## Screening crystals of space group Cmmm for a target Young's modulus

Which of 12 crystals of space group Cmmm has a Young's modulus of 60.3 GPa, within 9.0 GPa? I calculate the Young's modulus candidate by candidate with MACE-MPA-0 in MACE 0.3.16.

Before starting, I collect the known volume per atom of each candidate from earlier calculations in a table.

```
candidate   volume per atom (Å³)
ZrNb                      20.497
V4CN3                      8.697
Al8CoCuRh2                16.233
TiNbIr2O8                 11.433
Pb6Te4SeS                 33.294
ZrHf2NbO8                 12.801
La3TiAl2O9                11.513
Sc5InN6                   11.700
NiCu7                     11.862
Zr2InCoAu                 19.191
MnGeO4                     9.658
GaFe2B2                    8.982
```

Among crystals of space group Cmmm, a larger volume per atom has mostly gone with a lower Young's modulus in earlier results. I let this guide my choice.

Run 1: Sc5InN6, with a Young's modulus of 343.6 GPa. Too high. The next candidate has a larger volume per atom: Pb6Te4SeS (33.294 Å³). The result is 50.4 GPa. With the result below the target, I go to a smaller volume per atom and calculate ZrNb (20.497 Å³). It gives 60.7 GPa. This is the crystal sought. The search is complete.